The question here is at which thickness of a film with (11-20) faces the ionisation energy of MgSiN2 (R3m) reaches 4.85 eV, to within 0.01 eV. We answer it with PBE+D3(BJ) calculations in Quantum ESPRESSO. Before these calculations, the structures had been relaxed with another method, PBE. The available settings are 4.6, 6.2, 7.7 and 9.3 Å. Any answer therefore has to be one of these values.

Our first calculation is at 9.3 Å. The result is 4.76 eV. We started at the edge of the range of settings. That result was too low, which left only the settings on one side as candidates. Of these, 7.7 Å came next, with a result of 4.85 eV. That is close enough to the target of 4.85 eV, and no further runs were needed. In total the search took two runs.